Determination of the strain along [001] under uniaxial stress that yields a target mean nearest-neighbour distance in Al4GaAs5 (Cm)

We determine the strain along [001] under uniaxial stress at which the mean nearest-neighbour distance of Al4GaAs5 (Cm) reaches 2.451 Å to within 0.002 Å, using r2SCAN calculations performed with VASP 6.6.1. Runs could be performed exclusively at -3, -2, -1 and 0 %, and no intermediate settings were considered.

The first run, at 0 %, gives 2.456 Å. The current value is too high. As stretching a crystal usually moves its atoms apart, the appropriate next setting is -2 %, for which the calculation returned 2.432 Å. The target is located between the runs at -2 % and 0 %. Accordingly, -1 % is tried next and gives 2.444 Å. The target of 2.451 Å lies between the results for -1 % and 0 %, which are neighbouring settings, but neither result falls within the tolerance. The closer of the two is 0 %, at 2.456 Å. Linear interpolation between them reaches the target at approximately -0.4 %.